Out of 15 films with (100) faces, one with an ionisation energy of 5.5 eV is sought, within 0.1 eV. Each candidate is calculated in turn with PBEsol in VASP 6.6.1. The structures were relaxed with a different method, PBE, before these calculations.

The band gap of each candidate is known from earlier calculations:

| candidate | crystal structure | film | band gap (eV) |
|---|---|---|---|
| ScInO3(100) | C2/m | 17.3 Å | 2.302 |
| HfSnO4(100) | P-42_1m | 9.7 Å | 2.298 |
| Pb3TeSe2(100) | Immm | 12.8 Å | 0.975 |
| Sr2HfTiO6(100) | I4/m | 11.3 Å | 2.935 |
| Sn2SeS(100) | Pmn2_1 | 4.1 Å | 0.837 |
| Si5Ge2C(100) | I-4 | 5.3 Å | 0.607 |
| Al3AsN2(100) | Imm2 | 4.9 Å | 0.949 |
| Mg2SiSnN4(100) | I-4 | 4.7 Å | 0.721 |
| Al3AsP2(100) | I-4m2 | 5.9 Å | 0.339 |
| Cd3TeSeS(100) | Imm2 | 4.4 Å | 1.596 |
| Si3Ge2Sn(100) | Imm2 | 8.1 Å, H-capped | 0.805 |
| In3SbP2(100) | I-4m2 | 6.6 Å | 0.193 |
| HfO2(100) | P4_2/nmc | 10.8 Å | 3.813 |
| ZrGeO4(100) | Cmmm | 6.6 Å | 1.595 |
| SnSiO4(100) | P-42_1m | 11.3 Å | 1.846 |

Among films with (100) faces, a larger band gap mostly goes with a higher ionisation energy, according to earlier results. The search uses this as a guide.

The first calculation, for Si3Ge2Sn(100), gives 4.5 eV. The value lies below the target, so the next candidate needs a larger band gap. Cd3TeSeS(100), with 1.596 eV, gives 5.4 eV. This crystal is the one that was looked for, and the search ends after two runs.